We look for the biaxial strain in the (001) plane that gives HfTiSi2 (Pmn2_1) a mean nearest-neighbour distance of 2.504 Å, within 0.001 Å, using PET-OMAD-S calculations in UPET 0.3.1. The available runs cover -2.25, -1.5, -0.75 and 0 % and nothing in between.

The first run, at 0 %, gives 2.512 Å.

The value so far is too high. Since stretching a crystal usually moves its atoms apart, the next setting to try is −0.75 %, which gives 2.504 Å.

This result falls inside the tolerance, and the search stops here.